The search covers 11 crystals of 5 elements and seeks a Debye temperature of 331.70 K, within 10.00 K. The Debye temperature of each candidate is calculated separately with PET-MAD-S 1.6 in UPET.

The mean atomic mass of each candidate is already known and is listed below.

| candidate | mean atomic mass (u) |
|---|---|
| Ga2InSbAsP (Pmn2_1) | 80 |
| AlGaIn4Sb2As4 (P3m1) | 92 |
| Zn3CdTeSeS2 (Cm) | 72 |
| Al5In2Sb3AsP3 (Cm) | 64 |
| Ge8Sn4Te8SeS3 (P3m1) | 94 |
| Ti2Al2RhIrRu2 (I4mm) | 81 |
| Zn2Cd2TeSe2S (Pmm2) | 84 |
| Sc4AlGa2BN8 (P1) | 29 |
| TiZnCu2Se2S2 (Fmm2) | 58 |
| MgZnHg6Se2S6 (Cm) | 103 |
| Be2SiSnSb2As2 (P1) | 70 |

For crystals of 5 elements, earlier results indicate that the mean atomic mass and the Debye temperature mostly move in opposite directions: a higher mean atomic mass tends to accompany a smaller value of Debye temperature. The choice of candidates follows this.

The first candidate is MgZnHg6Se2S6, with a Debye temperature of 169.87 K. The result lies below the target. The search therefore moves to Ga2InSbAsP, whose mean atomic mass is lower at 80 u, and obtains 281.29 K. From a linear estimate, the target corresponds to a mean atomic mass of about 70 u. The search continues with Be2SiSnSb2As2, whose mean atomic mass of 70 u is nearest, and obtains 332.35 K. This crystal matches the target 331.70 K, so the search stops here after three runs.